Among 8 films that contain oxygen, we seek a crystal whose work function equals 6.3 eV to within 0.1 eV. Candidates are calculated one after the other with PBEsol, using Quantum ESPRESSO.

From earlier calculations, the mean nearest-neighbour distance of the candidates is as follows.

| candidate | crystal structure | film | mean nearest-neighbour distance (Å) |
|---|---|---|---|
| TiRuO4(100) | Cmmm | 9.7 Å | 1.9011 |
| TiCrO4(100) | Cmmm | 12.7 Å | 1.8323 |
| BaHfO2(11-20) | R3m | 3.7 Å | 2.1916 |
| CuScO2(10-10) | R-3m | 3.7 Å | 1.8586 |
| TaWO4(100) | Cmmm | 10.5 Å | 1.9688 |
| RuWO5(010) | Amm2 | 7.8 Å | 1.8582 |
| HfNbO4(100) | I-4m2 | 6.0 Å | 1.9451 |
| RhO2(100) | rutile | 11.2 Å | 1.9382 |

For films that contain oxygen, previous calculations indicate that the work function is mostly smaller where the mean nearest-neighbour distance is larger. The candidates are selected on this basis.

TaWO4(100) is calculated first and gives 4.3 eV.

The value lies below the target. Choosing a smaller mean nearest-neighbour distance, the next candidate is TiCrO4(100) at 1.8323 Å, giving 6.3 eV.

With this result the search among the crystals is complete, after two runs.